Which of 9 crystals that contain indium has a mean nearest-neighbour distance of 2.0875 Å, within 0.0400 Å? To find out, the mean nearest-neighbour distance is calculated with PET-OMat-S in UPET for one candidate at a time. As a guide, the following table lists the known mean atomic mass of each candidate.

| candidate | structure | mean atomic mass (u) |
|---|---|---|
| YIn3N4 | Pm-3m | 61 |
| LiIn2Ag | P4/mmm | 86 |
| YAlInN3 | I4mm | 45 |
| AlIn7N8 | P-42m | 59 |
| Al5In3N8 | Cm | 37 |
| GaInN2 | Cmmm | 53 |
| AlIn2Sb2As | P3m1 | 96 |
| InAuPdSn | F-43m | 134 |
| In3CuAu2Sn6 | P-3m1 | 126 |

Earlier results for crystals that contain indium show that those with a higher mean atomic mass mostly have a larger mean nearest-neighbour distance. We use this to guide the choice among the candidates.

Starting with InAuPdSn, we obtain a mean nearest-neighbour distance of 2.9921 Å. The result lies above the target, and we therefore turn to a crystal with a lower mean atomic mass: AlIn7N8, whose mean atomic mass is 59 u. It gives 2.1012 Å. With this value inside the tolerance, the search is complete after two runs, and this crystal is the one sought.